Which of 10 crystals that contain cadmium has a Young's modulus of 48.3 GPa, within 2.0 GPa? We calculated the Young's modulus with PET-MAD-S 1.6 in UPET, one candidate at a time. We list below the volume per atom of each candidate. The values come from earlier calculations.

```
candidate	volume per atom (Å³)
Cd6TeSeS4 (Cm)	22.0
CsCdIF2 (Pmmm)	26.6
Cd2HgTe2Se (P3m1)	33.3
TiTl2CdTe4 (I-42m)	32.8
SrCaCd4Sb4 (P-3m1)	29.8
Cd4PbS5 (I4/mmm)	21.5
Cd3Pd (Cu3Au type)	18.6
Cd4SeS3 (P3m1)	26.2
Cs2CdPbF6 (Fm-3m)	20.0
ZnCdTe2 (R3m)	31.7
```

Among crystals that contain cadmium, a larger volume per atom mostly goes with a lower Young's modulus, according to earlier results. This trend guided the search.

We began with Cd3Pd, which gives 65.1 GPa. To lower the result, we chose Cd6TeSeS4, whose volume per atom is larger (22.0 Å³). This gives 77.2 GPa. With Cd6TeSeS4, the value moved away from the target. The volume per atom is therefore not all that matters, and we continued the search. To lower the result, we chose ZnCdTe2, whose volume per atom is larger (31.7 Å³). This gives 48.1 GPa. It is therefore the crystal we were looking for. The search took three runs.